Among 13 crystals that contain copper, we seek one with a Debye temperature of 367.2 K, allowing a deviation of 6.0 K. Each candidate is calculated separately with EAM, using LAMMPS. Each candidate's mean atomic mass was already known, and these values are collected below.

```
candidate,mean atomic mass (u)
Zr3Al3NiCu2 (P-62m),60.04
Ni2Cu7 (P-31m),62.47
NiCu2Pt (R-3m),95.22
AlCuAg (P3m1),66.13
CoCu6Ag (P4/mmm),68.51
Cu3AgPt2 (P3m1),114.78
AlCu2Pt (P-3m1),87.29
AlCuAg2 (P3m1),76.57
Al3Cu3Ag (R3m),54.21
CoCu5Pt (Cm),81.68
Al3Cu2Pt (Fmm2),67.19
CoCu3 (C2/m),62.39
Co2NiCu (Imm2),60.03
```

Earlier results for crystals that contain copper show that those with a higher mean atomic mass mostly have a lower Debye temperature, and this guided the choice of candidates. The search begins with AlCuAg2, and the calculation gives 265.2 K. That result is too low, so the next candidate is a crystal with a lower mean atomic mass: Co2NiCu, whose mean atomic mass is 60.03 u. It gives 410.1 K. A linear estimate from the last two results suggests a mean atomic mass of about 64.93 u. Among the crystals not yet calculated, AlCuAg is the closest, at 66.13 u, and its result is 307.6 K. A straight line through the last two results puts the target at a mean atomic mass of about 62.58 u. Of the candidates left, Ni2Cu7 comes closest, with 62.47 u, and gives 368.9 K. With this the search ended, since this crystal meets the target of 367.2 K, after four runs in total.